### Selecting from crystals of four elements by effective hole mass

Among 12 crystals of four elements, a crystal with an effective hole mass of 1.32 mₑ, within 0.05 mₑ, was sought. Candidates were calculated one after another with WC in GPAW 26.7.0. Prior to these calculations, r2SCAN had been used to relax the crystal structures.

Values of the band gap for all candidates came from earlier calculations and are shown below.

\begin{tabular}{lrr}
\hline
candidate & structure & band gap (eV) \\
\hline
MgZn2SeS2 & P3m1 & 1.6 \\
NaIn2AgSe4 & I-4 & 0.6 \\
LuScB2S6 & R-3 & 1.6 \\
Al3GaSb3As & Pm & 0.5 \\
Cs2TiI3Br3 & R3m & 0.9 \\
Al2Ga6AsP7 & P3m1 & 1.2 \\
Y2CuAgO4 & P-6m2 & 2.2 \\
Si2GeSnO8 & Immm & 2.5 \\
MgSc4ZnO8 & F-43m & 3.5 \\
AlGaAg2S4 & I-42m & 1.0 \\
Sr2NbBiO6 & Amm2 & 3.3 \\
AlB2SbP2 & P3m1 & 0.4 \\
\hline
\end{tabular}

For crystals of four elements, a larger band gap had mostly coincided with a larger effective hole mass in earlier results, so candidates were selected with this in mind.

1. First, NaIn2AgSe4 was calculated, with a result of 0.27 mₑ.
2. As the result lay below the target, MgZn2SeS2 was taken next for its larger band gap of 1.6 eV, and it gave 0.35 mₑ.
3. The result was too low. A candidate with a larger band gap was therefore chosen, Si2GeSnO8 at 2.5 eV, and it gave 1.32 mₑ.

With this result the crystal being looked for had been found, after three runs.